We searched for the pressure that brought the volume per atom of Cd3Hg2Te5 (R3m) to 35.781 Å³, within 0.070 Å³, using PBE calculations performed with CP2K 2026.2. The grid of settings comprised 0, 0.5, 1 and 1.5 GPa only.

At 0 GPa, the initial calculation yielded 36.772 Å³. The run so far had given a value that was too high. The next setting, 0.5 GPa, was taken on the side indicated because pressure lowers the volume per atom. It yielded 36.283 Å³. A linear estimate from the last two runs placed the target near 1.01 GPa, so the next run was made at 1 GPa, the closest available setting. It gave 35.829 Å³. With this result inside the tolerance, the search ended.

The table below lists the complete set of runs, ordered as they were carried out.

```
pressure (GPa),volume per atom (Å³)
0,36.772
0.5,36.283
1,35.829
```